### Selection from crystals of four elements by longitudinal speed of sound

From 15 crystals of four elements, a crystal with a longitudinal speed of sound of 3.252 km/s, within 0.100 km/s, is to be found. Candidates are calculated singly with RPBE in SIESTA 5.4.2.

Known values of the mean atomic mass for all candidates are as follows.

```
candidate     structure  mean atomic mass (u)
Ba2TaAlO6         Fm-3m                  57.9
ScGaCu2O4         P-3m1                  38.2
RbPb2PBr2         P-6m2                 115.1
CsRbPtCl6         F-43m                  69.6
ZnCd2Te2S          P3m1                  96.2
Cs2TaNbO6        P4/mmm                  63.6
Ba2AgAuBi2        P-6m2                 166.2
GaInCu2O4         P-3m1                  47.0
Y2ScAlN4           P2/m                  38.2
TaNbAg2O6            R3                  58.6
Cs2LaAgCl6        Fm-3m                  72.5
BeCdSeS            P3m1                  58.1
Cs2NaLaCl6        Fm-3m                  64.0
Mg2Zn3Cd2Se7        R3m                  73.0
Ba2Hf2S3O3         Fmmm                  77.6
```

The choice is guided by a trend seen in earlier results for crystals of four elements: as the mean atomic mass rises, the longitudinal speed of sound mostly falls.

A longitudinal speed of sound of 2.749 km/s is obtained for RbPb2PBr2, the first candidate. Too low. A lower mean atomic mass is chosen next, that of ZnCd2Te2S (96.2 u), which yields 3.285 km/s. The search among the crystals ends here, since this one fulfils the condition.